To find the biaxial strain in the (001) plane that brings the mean nearest-neighbour distance of Ga2InP3 (Imm2) to 2.3954 Å within 0.0020 Å, runs with PET-MAD-S 1.6 in UPET are made at several settings. Runs could be performed at -2, -1, 0, +1 and +2 % and at no other settings.

Starting at 0 %, the value obtained is 2.3877 Å.
Here the value was too low, and stretching a crystal usually moves its atoms apart. The next setting chosen on that basis was +2 %, giving 2.4032 Å.
Drawing a straight line through the last two results puts the target near +1.0 %, so the next run is at +1 %, the closest setting available. It gives 2.3961 Å.
The result falls within the tolerance, which concluded the search.